Among 13 crystals of three elements, we looked for a mean nearest-neighbour distance of 2.18 Å to within 0.04 Å, calculating one candidate at a time with PET-MAD-S 1.6 in UPET 0.3.1. We used the known mean atomic mass of the candidates, listed here.

| candidate | structure | mean atomic mass (u) |
|---|---|---|
| NbMo2N3 | P-6m2 | 54.47 |
| NaSbF6 | R-3 | 32.34 |
| Al4GaAs5 | R3m | 55.23 |
| ZnAl4Pd | R-3m | 46.62 |
| TaNbN2 | P4/mmm | 75.47 |
| Mn2WSn | Heusler | 103.11 |
| LiAg2Bi | Heusler | 107.92 |
| NiPdAs | P-62m | 80.01 |
| TaNbP2 | Cm | 83.95 |
| Na2Li3F5 | I4/mmm | 16.18 |
| AlIn3N4 | P-43m | 53.43 |
| Pb4Se3S | Pmmm | 137.22 |
| Al5GaN6 | P31m | 24.06 |

We used a trend from earlier results for crystals of three elements: those with a higher mean atomic mass mostly have a larger mean nearest-neighbour distance. We started with Na2Li3F5, which gave 2.00 Å. The result fell short of the target, so we went to NaSbF6, whose mean atomic mass of 32.34 u is higher. It gave 1.95 Å. For NaSbF6, the value moved away from the target, which showed that the mean atomic mass was not the only factor. We carried on with the search. Since the result was too low, we chose NbMo2N3, with a higher mean atomic mass (54.47 u). Its result was 2.19 Å. So this was the crystal in question, found after three runs.